Finding a crystal with a chosen maximum zone-centre phonon frequency without LO shift among crystals of space group Cm

Which of 10 crystals of space group Cm has a maximum zone-centre phonon frequency without LO shift of 599.1 cm⁻¹, within 20.0 cm⁻¹? We calculate the maximum zone-centre phonon frequency without LO shift for one candidate at a time, using PBEsol in VASP. We start from what is known. The following table lists the mean atomic mass of each candidate.

```
candidate    mean atomic mass (u)
Cu2HgSiTe3S                    96
MnCdS2                         58
In3SbAsP                       95
AlGa2InSb4                     96
Mg2ZnHgSe4                     79
ScInN2                         47
GaB4P5                         27
AlB3As2P2                      34
Cd4TeSeS2                      90
YAl3N4                         28
```

A trend from earlier results guides the choice. Among crystals of space group Cm, those whose mean atomic mass is higher mostly have a maximum zone-centre phonon frequency without LO shift that is lower. The search opens with GaB4P5, whose maximum zone-centre phonon frequency without LO shift turns out to be 763.8 cm⁻¹. The value is above the target. We therefore choose ScInN2, which has a higher mean atomic mass of 47 u, and obtain 600.7 cm⁻¹. This is within the tolerance of the target, so this crystal is the one we were looking for.